**Searching crystals of three elements for a chosen effective hole mass**

We looked among 10 crystals of three elements for one whose effective hole mass came to 2.60 mₑ, within 0.06 mₑ, calculating one candidate after another with r2SCAN in GPAW.

The table below shows the band gap for every candidate, taken from earlier calculations.

| candidate | structure | band gap (eV) |
|---|---|---|
| MgAl2O4 | spinel | 6.147 |
| La2Ti2O7 | Fd-3m | 3.279 |
| Si3GeO8 | Pmmm | 4.799 |
| Na3VSe4 | I-43m | 0.876 |
| MgZn2O3 | Imm2 | 1.994 |
| In2SnF6 | Fm-3m | 3.507 |
| NaGaSe2 | R-3m | 0.914 |
| Sn4Se3S5 | R3m | 0.965 |
| HfTi7O16 | P1 | 2.804 |
| Zn5PbS6 | P3m1 | 0.699 |

Earlier results for crystals of three elements showed that those with a larger band gap mostly had a larger effective hole mass, and this guided the choice.

La2Ti2O7 was calculated first. Its effective hole mass came to 0.68 mₑ.

Too low, and the search moved to a larger band gap, choosing MgAl2O4 (6.147 eV), which gave 2.62 mₑ.

With that result, the search had found its crystal after two runs.